This section searches 10 films with (010) faces that contain sulfur for a crystal with an electron affinity of 4.458 eV, allowing a deviation of 0.100 eV. Calculations with r2SCAN in GPAW 26.7.0 are carried out for one candidate after another. Earlier calculations give the band gap of each candidate, as listed in the following table.

| candidate | crystal structure | film | band gap (eV) |
|---|---|---|---|
| PbSnS2(010) | Amm2 | 10.2 Å | 1.178 |
| SnPb4S5(010) | Immm | 5.8 Å | 1.762 |
| TlBS3(010) | P2_1/c | 17.6 Å | 2.088 |
| BiSI(010) | Pnma | 8.4 Å | 2.422 |
| NaHS(010) | P2_1/m | 9.0 Å | 3.814 |
| Cu2GeS3(010) | Cc | 11.2 Å | 0.729 |
| BaAg2SnS4(010) | I222 | 10.7 Å | 1.588 |
| ZnCu2GeSe2S2(010) | Pmn2_1 | 13.2 Å | 0.910 |
| Cu2SnS3(010) | Cc | 11.6 Å | 0.304 |
| KCSN(010) | Pbcm | 9.9 Å | 4.712 |

Earlier results for films with (010) faces that contain sulfur show that those with a larger band gap mostly have a smaller electron affinity. This guides the choice of candidates.

The first candidate is BaAg2SnS4(010), whose electron affinity comes out as 4.010 eV.

Because the last result is too low, the search moves to a crystal with a smaller band gap, namely ZnCu2GeSe2S2(010) (0.910 eV). The result is 4.103 eV.

This is too low, so the next candidate should have a smaller band gap: Cu2SnS3(010), with 0.304 eV. It gives 4.695 eV.

Drawing a straight line through the two most recent results points to a band gap near 0.547 eV. Among the crystals left, Cu2GeS3(010), at 0.729 eV, is nearest, and its result is 4.449 eV.

This is close enough to the target of 4.458 eV, and the search among the crystals ends here.